Calculations with PBE in VASP are used to locate the strain along [001] under uniaxial stress at which the volume per atom of Nb2CN (P4/nmm) equals 11.17 Å³ to within 0.02 Å³. Runs are available only at 0, +1.5, +3 and +4.5 %.

A first calculation at 0 % yields 11.04 Å³.
The result so far is too low. Since stretching a crystal usually gives it more volume, the next run uses +3 %, which gives 11.28 Å³.
The last two results, joined by a straight line, point to about +1.6 %. We run the nearest available setting, +1.5 %, and obtain 11.16 Å³.
The search is complete after three runs, since this value is within the tolerance.